### Finding the strain along [0001] under uniaxial stress that gives TaWC2 (R-3m) a desired Fermi velocity

At which strain along [0001] under uniaxial stress does the Fermi velocity of TaWC2 (R-3m) come to 7.483 ×10⁵ m/s, within a tolerance of 0.010 ×10⁵ m/s? To answer this, a series of PBEsol calculations was run in SIESTA. Structural relaxation had been performed earlier with PBE, and the resulting crystal structures were used as they were. Calculations are available only at 0, +1.2, +2.4 and +3.6 %, so the answer can be given only in terms of these settings.

Starting at 0 %, the first run returns 7.364 ×10⁵ m/s. The opening run used a setting at the limit of the range, and its value turned out to be too low. This left only one side of the range open, so the search moved on to +2.4 %, where the value was 7.548 ×10⁵ m/s. A linear estimate based on the last two runs puts the target near +1.6 %. Since the closest setting available is +1.2 %, the run is made there, with a result of 7.485 ×10⁵ m/s. Since this agrees with the target of 7.483 ×10⁵ m/s within the tolerance, no further runs are needed.